**Searching among crystals of space group Pmmn that contain sulfur for a given lattice parameter b**

We now seek, among 9 crystals of space group Pmmn that contain sulfur, a crystal with a lattice parameter b of 5.295 Å, allowing 0.020 Å. The lattice parameter b is obtained with PET-MAD-S 1.6 in UPET for one candidate after another.

For every candidate the mean atomic mass is already known, and the table below lists it.

```
candidate	mean atomic mass (u)
MgPbS2	74
HgTe4S	124
ZnPbS2	84
Pb2TeS	144
CdPbS2	96
CdZnS2	60
Cd2TeS	96
SnPbTeS	121
Hg2TeS	140
```

For crystals of space group Pmmn that contain sulfur, previous results indicate that the mean atomic mass and the lattice parameter b tend to rise together, those with a higher mean atomic mass mostly having a larger lattice parameter b. We use this to pick candidates.

The search starts with SnPbTeS. Its lattice parameter b is 6.212 Å. Too high. Following the rule of thumb, we choose CdPbS2, whose mean atomic mass of 96 u is lower, and find 5.833 Å. The two latest results, taken on a straight line, point to a mean atomic mass of roughly 61 u. We choose CdZnS2, whose mean atomic mass of 60 u is the nearest remaining, and obtain 5.304 Å. This crystal satisfies the search, which ends here after three runs.